Searching among crystals that contain potassium for a chosen minimum direct gap

Calculations with PBE0@PBE in GPAW are made one candidate at a time, to find which of 10 crystals that contain potassium has a minimum direct gap of 1.7 eV, within 0.2 eV. Before these calculations, the crystal structures had been relaxed with r2SCAN.

The table below lists the mean atomic mass of each candidate, known beforehand.

| candidate | structure | mean atomic mass (u) |
|---|---|---|
| KTaO3 | cubic perovskite | 54 |
| KNbSe3 | R3m | 74 |
| KLuZr2O6 | Pmm2 | 49 |
| K2SnBr6 | Fm-3m | 75 |
| KLaSn2O6 | P4/mmm | 51 |
| KMgBi | P4/nmm | 91 |
| CsKGe2Br6 | Pm | 80 |
| K3NbO8 | I-42m | 28 |
| K2TaSbO6 | P4/mmm | 48 |
| K2HBrO | P2_1/m | 35 |

Guided by earlier results for crystals that contain potassium, the search relies on the finding that those with a higher mean atomic mass mostly show a smaller minimum direct gap.

The search starts with KLuZr2O6, which gives 6.3 eV.

Since the value is above the target, KMgBi follows, its mean atomic mass of 91 u being higher. It returns 1.6 eV.

This is the crystal the search was looking for, found after two runs.